# Matching the volume per atom of CdCu2GeSe4 (I-42m) to a goal through the uniaxial strain along x

We want to find the uniaxial strain along x at which CdCu2GeSe4 (I-42m) has a volume per atom of 22.10 Å³, give or take 0.03 Å³. To find it, we run PBEsol calculations in the unnamed code. The available settings are limited to -2.25, -1.5, -0.75 and 0 %.

At 0 %, the first calculation yields 22.62 Å³. Our current value is too high, and stretching a crystal usually gives it more volume. The search therefore moves to -0.75 %, which gives 22.45 Å³. A straight line through the last two runs reaches the target at about -2.29 %. The nearest setting available is -2.25 %, which gives 22.11 Å³. The result falls within the tolerance, so the search is finished after three runs.